## The effective electron mass across crystals that contain zinc and the choice of a candidate

We search 12 crystals that contain zinc for a crystal with an effective electron mass of 0.21 mₑ, accepting deviations up to 0.01 mₑ. Each candidate is calculated separately with LDA in CP2K. For each candidate, the band gap is already known from previous calculations, as the table shows.

<table>
<tr><th>candidate</th><th>band gap (eV)</th></tr>
<tr><td>Zn2Cd5S7 (R3m)</td><td>1.0</td></tr>
<tr><td>Zn6Te2Se3S (P3m1)</td><td>0.3</td></tr>
<tr><td>MgZn2Cd3Te6 (P31m)</td><td>1.1</td></tr>
<tr><td>Ca3ZnO4 (R-3m)</td><td>3.4</td></tr>
<tr><td>Zn3HgSe2S2 (P3m1)</td><td>0.6</td></tr>
<tr><td>Zn2Al2GaInO8 (C2/m)</td><td>2.6</td></tr>
<tr><td>ZnSnO2 (P2_1/m)</td><td>0.8</td></tr>
<tr><td>Mg2ZnO3 (I4/mmm)</td><td>2.3</td></tr>
<tr><td>Mg2Zn2CdO5 (Cm)</td><td>1.0</td></tr>
<tr><td>ZnO (zinc blende)</td><td>0.6</td></tr>
<tr><td>Zn4HgTe5 (R3m)</td><td>0.6</td></tr>
<tr><td>Ca3ZnO4 (Pm-3m)</td><td>1.1</td></tr>
</table>

Earlier results for crystals that contain zinc show that those with a larger band gap mostly also have a larger effective electron mass, and this guides the choice of the next candidate.

We begin with Zn4HgTe5, and the calculation gives 0.06 mₑ. The result is below the target, so we continue with Ca3ZnO4 (Pm-3m), a candidate with a larger band gap (1.1 eV), and obtain 0.20 mₑ. Since the value falls inside the tolerance, the search ends here with this crystal as the one sought.